## BN (wurtzite): setting the mean nearest-neighbour distance by strain along [1-100] under uniaxial stress

Search log for BN (wurtzite): which strain along [1-100] under uniaxial stress gives a mean nearest-neighbour distance of 1.5716 Å, with a tolerance of 0.0008 Å? Each point is a PBE calculation in Quantum ESPRESSO 7.5. We can run at -1, 0, +1 and +2 %, with nothing in between.

Starting point 0 % yields 1.5669 Å. Result too low at this point. It is known that stretching a crystal usually moves its atoms apart. Following that, +2 % was tried and gave 1.5721 Å. This meets the tolerance. Search finished. Exactly 1.5716 Å would correspond to about +1.81 %, interpolated between runs.